Using MACE 0.3.16 with MACE-MPA-0, we go through 9 crystals of space group F-43m that contain oxygen, one at a time, to find a transverse speed of sound of 3.0 km/s within 0.1 km/s. The candidates and their mean atomic mass, which is known in advance, are as follows.

| candidate | mean atomic mass (u) |
|---|---|
| MgZnIn4O8 | 48.4 |
| Mg4TiSiO8 | 21.5 |
| Mg4SiPbO8 | 32.9 |
| BaPbSO6 | 52.5 |
| Mg4SiSnO8 | 26.6 |
| KBaNbPbO6 | 57.3 |
| Mg4SiGeO8 | 23.3 |
| MgAl4CdO8 | 26.6 |
| MgZnAl4O8 | 23.3 |

We let earlier results for crystals of space group F-43m that contain oxygen guide the choice. In those, the ones with a higher mean atomic mass mostly have a lower transverse speed of sound. First up is Mg4SiGeO8. Its transverse speed of sound is 5.1 km/s. Since the result is above the target, we pick a crystal with a higher mean atomic mass, namely MgZnIn4O8 (48.4 u). It gives 3.0 km/s. This crystal is the one we were looking for, and the search stops here.